# SrO (rock salt): pressure required for a given lattice parameter a

The pressure is sought at which SrO (rock salt) has a lattice parameter a of 5.00 Å (tolerance 0.01 Å). Runs are done with rigid-ion Morse in LAMMPS. No settings other than 0, 2, 4, 6 and 8 GPa can be run.

At 0 GPa, the first calculation yields 5.15 Å.

Status: the value is too high. It is known that pressure usually shortens the lattice parameters. Setting 2 GPa lies on the side this indicates, and its result is 5.10 Å.

A straight line through the last two runs reaches the target at about 6.0 GPa. The nearest available setting, 6 GPa, gives 5.03 Å.

A straight line through the two latest points meets the target near 7.7 GPa, so 8 GPa is chosen. Result: 5.00 Å.

8 GPa gives 5.00 Å, which is within tolerance. The search is complete after four runs.

The runs described above are listed below in the order in which they were carried out.

| pressure (GPa) | a (Å) |
|---|---|
| 0 | 5.15 |
| 2 | 5.10 |
| 6 | 5.03 |
| 8 | 5.00 |